Calculations with PBEsol in PySCF are used to find out at which strain along [111] under uniaxial stress the band gap of AlB3N4 (P-43m) equals 3.381 eV, within 0.008 eV. A relaxation with PBE preceded these calculations and provided the crystal structures. Only the following settings are available for runs: 0, +1.5, +3 and +4.5 %.

Starting at +3 %, we find 3.327 eV. The first value lies below the target. To learn which way to move, we add a run at 0 %, giving 3.442 eV.

Drawing a straight line through the last two results, we expect the target near +1.6 %. We run at +1.5 %, the closest setting available, and obtain 3.383 eV. That is within the tolerance, and the search is complete.